## Finding the biaxial strain in the (001) plane that gives ZnCu2GeTe4 (I-4) a chosen strain normal to the plane

At which biaxial strain in the (001) plane does the strain normal to the plane of ZnCu2GeTe4 (I-4) come to 1.98 %? The tolerance is 0.20 %. To answer this, I ran PBEsol calculations in the unnamed plane-wave code. Runs are possible only at the following settings: -1.6, -0.8, +0.8 and +1.6 %.

The first calculation is at +1.6 %. The result is −1.90 %. So far the result is too low. Since a crystal that is stretched in a plane usually gets thinner across it, the next setting should be +0.8 %. The run with +0.8 % gives −0.95 %. A straight line through the last two runs reaches the target at about −1.67 %. The nearest available setting is −1.6 %. It gives 1.87 %. This value is close enough to 1.98 %. No further runs are needed.